## Identifying a crystal with the required longitudinal speed of sound from among crystals of space group C2/c

We require a crystal, from 12 crystals of space group C2/c, whose longitudinal speed of sound is 5.89 km/s (tolerance 0.20 km/s). Each candidate is calculated in turn with SevenNet at the SevenNet-0 level.

The table below lists the volume per atom of every candidate, as obtained in earlier calculations.

| candidate | volume per atom (Å³) |
|---|---|
| Sr2TeO5 | 14.790 |
| Pd4B3 | 11.484 |
| Na3I2Cl | 30.762 |
| MgTiO3 | 11.905 |
| Ba2TeO5 | 16.655 |
| Fe4B3 | 8.638 |
| Ca2TeO5 | 13.269 |
| FeSO4F | 12.456 |
| CsLuC2O6 | 16.035 |
| SrZnSi2O6 | 12.127 |
| TiVO4 | 10.566 |
| YMn2O4 | 13.446 |

Among crystals of space group C2/c, a larger volume per atom has generally gone with a lower longitudinal speed of sound in earlier results, and the search is steered accordingly.

1. We began with MgTiO3, which gives 7.13 km/s.
2. Since the value is too high, the search moves to a larger volume per atom and takes CsLuC2O6 (16.035 Å³), which yields 3.56 km/s.
3. The last two results, joined by a straight line, point to a volume per atom of about 13.340 Å³. Ca2TeO5, with 13.269 Å³, is the closest remaining candidate and gives 5.86 km/s.

That matches the target of 5.89 km/s, so this is the crystal being looked for.